Picking one of the crystals of four elements by its band gap

The question: which of 15 crystals of four elements has a band gap of 1.3 eV, within 0.1 eV? The band gap is calculated with LAK in VASP, one candidate at a time. The following table lists the formation energy of the candidates. All values come from earlier calculations.

```
candidate,formation energy (eV/atom)
YAl2GaN4 (Cm),-1.191
K2Ca2BiAs (P4mm),-0.820
SiGeSn2O8 (Imm2),-2.086
TiAlMo2C2 (P6_3/mmc),-0.495
Al3GaAs2P2 (Pm),-0.626
K2BaGeO4 (I-4),-2.186
AlB2PN2 (P3m1),-0.672
HfSi2GeO8 (I-4m2),-2.764
AlGaIn4N6 (P3),-0.458
Ti2GePbO6 (P4mm),-2.561
CoPtSiGe (P4mm),-0.077
K2GeSnO4 (C2),-1.781
TaNb2VN4 (Pmm2),-1.247
IrRuSiGe (P4mm),-0.235
HfTi4NbN6 (P3m1),-1.655
```

Earlier results for crystals of four elements show a trend. Those with a higher formation energy mostly have a smaller band gap. We use this to guide the choice.

First candidate: AlB2PN2, with a band gap of 0.8 eV. The result is too low. YAl2GaN4 has a lower formation energy, namely -1.191 eV/atom. It comes out at 2.9 eV. Drawing a straight line through the last two results gives about -0.796 eV/atom for the formation energy. Of those left, K2Ca2BiAs (-0.820 eV/atom) is nearest: 1.3 eV. The target was 1.3 eV. This crystal meets it, so the search stops here.